This study addressed the pressure required for a lattice parameter c of 5.349 Å in Si2SnC (Pmm2), within 0.010 Å. The lattice parameter c was calculated with PBE using VASP. Only the settings 0, 3, 6, 9 and 12 GPa were available for the calculations.

The search began at 3 GPa, which gave 5.457 Å.

The value obtained so far was too high. Since pressure usually shortens the lattice parameters, the search moved to 6 GPa, which gave 5.402 Å.

A linear estimate based on the last two runs gave about 8.9 GPa, and the next calculation was made at the nearest setting, 9 GPa. It gave 5.350 Å.

The target of 5.349 Å was thus met within the tolerance, and no further runs were made.